# The minimum direct gap across crystals of four elements and how to hit a target

Which of 13 crystals of four elements has a minimum direct gap of 0.9 eV, within 0.1 eV? We calculate the minimum direct gap for one candidate at a time with PBE in VASP 6.6.1. Each candidate's formation energy has been calculated before, and the values are gathered here.

| candidate | structure | formation energy (eV/atom) |
|---|---|---|
| MgHg3Sn2Se8 | C2 | -0.402 |
| Cu2Ag2SO | Cmm2 | -0.200 |
| WMoTeO9 | P3m1 | -1.593 |
| Nb2RuWO8 | Cmm2 | -2.129 |
| SrMg2Sn2S5 | I4/mmm | -1.092 |
| K2Pb2SbP | P3m1 | -0.276 |
| Na3Ag3Au2Se4 | Cm | -0.402 |
| ZrHf2TiO8 | I-42m | -3.374 |
| NbGeAsO6 | P312 | -1.655 |
| SiGe2SnO8 | Immm | -1.800 |
| Y2Sc2InN5 | R3m | -1.353 |
| KLaZr2O6 | Pmm2 | -3.221 |
| K6SbPTe8 | Amm2 | -0.638 |

Earlier work on crystals of four elements suggests a helpful rule for them: where the formation energy is higher, the minimum direct gap is mostly smaller. This guides the choice.

We begin with MgHg3Sn2Se8, whose minimum direct gap comes out as 0.4 eV. That is too low, so we turn to a crystal with a lower formation energy: K6SbPTe8, whose formation energy is -0.638 eV/atom. It gives 0.3 eV. Against the rule of thumb, the result for K6SbPTe8 moved away from the target, so the formation energy is clearly not all that counts. The search continues. With the result below the target, we try SrMg2Sn2S5, whose formation energy of -1.092 eV/atom is lower. Its result is 0.3 eV. The value falls short, so we move to NbGeAsO6, with a lower formation energy of -1.655 eV/atom, and obtain 0.9 eV. That settles it: this is the crystal the search set out to find.